Finding the pressure that gives ZrO2 (fluorite) the wanted band gap

Target: a band gap of 3.392 eV for ZrO2 (fluorite), within 0.004 eV, to be reached by adjusting the pressure. Runs use PBEsol in Quantum ESPRESSO. Runs are possible only at 0, 3, 6 and 9 GPa.

First run at 3 GPa gives 3.363 eV. The value is below the target. A single run says nothing about direction, so 9 GPa is tried as well and gives 3.418 eV. A linear estimate from the last two runs points to about 6.2 GPa. The closest available setting, 6 GPa, gives 3.391 eV. Close enough to 3.392 eV, and the search stops here.